Using PBEsol in the unnamed plane-wave code, I searched for the biaxial strain in the (001) plane at which the density of SiGe3 (P-4m2) equals 4.641 g/cm³, within a tolerance of 0.009 g/cm³. Please keep in mind that the runs are restricted to -3, -2, -1 and 0 %.

The calculation at -1 %, the first of the series, gave 4.699 g/cm³.

With the result too high, I relied on the fact that stretching a crystal usually lowers its density. That points towards 0 %, which gave 4.640 g/cm³.

As this is within the tolerance, no further runs were needed. The search took two runs in total.